# On the choice of pressure that gives Zr3HfS8 (P-42m) a desired lattice parameter c

This section follows a search for the pressure that gives Zr3HfS8 (P-42m) a lattice parameter c of 6.29 Å, within 0.03 Å, the lattice parameter c being calculated with SevenNet-l3i5+D3(BJ) in SevenNet 0.13.0. It should be kept in mind that the available settings are restricted to 0, 1.5, 3 and 6 GPa, and no calculation can be performed between or beyond them.

We begin at 0 GPa, where the calculation gives 6.37 Å. It is known that pressure usually shortens the lattice parameters. With the current value too high, this fixes the side on which the search must continue, and the run with 1.5 GPa returned 6.23 Å. The search ends without a setting that meets the tolerance. The neighbouring settings 0 GPa and 1.5 GPa give results on either side of 6.29 Å, but neither lies close enough to it. The nearer of the two is 1.5 GPa, with 6.23 Å, and a straight line between the two results reaches 6.29 Å at about 0.9 GPa.